Crystals that contain titanium screened for a target degree of spin polarisation near the Fermi level

We look for a crystal with a degree of spin polarisation near the Fermi level of 94.7 %, within 3.0 %, among 10 crystals that contain titanium. Candidates are calculated one at a time with PBEsol, using VASP. The following table gives the mean atomic mass of every candidate. These values are known beforehand.

```
candidate	structure	mean atomic mass (u)
Ti3Ni2	P-3m1	52
TiGaO3	R3c	33
TiIrO3	R3c	58
CaTi3O6	P4/mmm	28
TiFeSb	half-Heusler	75
LaSc2TiO6	P-3m1	37
Li3Ti2Ir3B	R3m	78
TiTaN2O	Fmmm	55
Lu2TiCoO6	Fm-3m	55
HfTiAg3	P4mm	110
```

In earlier results for crystals that contain titanium, the mean atomic mass and the degree of spin polarisation near the Fermi level mostly move in opposite directions, so that a higher mean atomic mass tends to mean a lower degree of spin polarisation near the Fermi level. The candidates are picked with this in mind.

1. We start with LaSc2TiO6, which gives 90.4 %.
2. That is too low. A candidate with a lower mean atomic mass is needed, so TiGaO3 (33 u) comes next and gives 96.6 %.

This crystal meets the requirement, and the search ends here.